It was to be determined which of 11 crystals that contain zinc has a formation energy of -1.4387 eV/atom within 0.0800 eV/atom. Candidates were calculated one after the other using GPAW 26.7.0 at the PBE level. The table below gives the previously known mean atomic mass of each candidate.

| candidate | mean atomic mass (u) |
|---|---|
| MgZn3O4 (Cc) | 35.6 |
| Zn4Ge3SnO12 (Cm) | 39.5 |
| ZnPdW6 (P4/mmm) | 159.4 |
| Zn3CdTe4 (Amm2) | 102.4 |
| MnZnCo2F8 (Pm) | 32.5 |
| ZnCdHg4Te6 (C2) | 145.5 |
| Zn5CdS6 (P3m1) | 52.6 |
| ZnSe2 (Pa-3) | 74.4 |
| Zn6AlBi (R-3m) | 78.5 |
| ZnCdSe2 (Pmc2_1) | 83.9 |
| CaMgZnO3 (P3m1) | 29.6 |

In earlier results for crystals that contain zinc, candidates with a higher mean atomic mass mostly showed a higher formation energy as well. The search is directed accordingly.

The first candidate was MgZn3O4, for which a formation energy of -1.7236 eV/atom was obtained.

A result below the target was obtained, so Zn5CdS6 was selected, having a higher mean atomic mass of 52.6 u. The calculation gave -0.7794 eV/atom.

Drawing a straight line through the previous two results pointed to a mean atomic mass of about 40.7 u. Among those left, Zn4Ge3SnO12 (39.5 u) was closest. Its result was -1.4587 eV/atom.

The search was concluded with Zn4Ge3SnO12, whose value of -1.4587 eV/atom meets the target of -1.4387 eV/atom. Altogether, three runs were needed.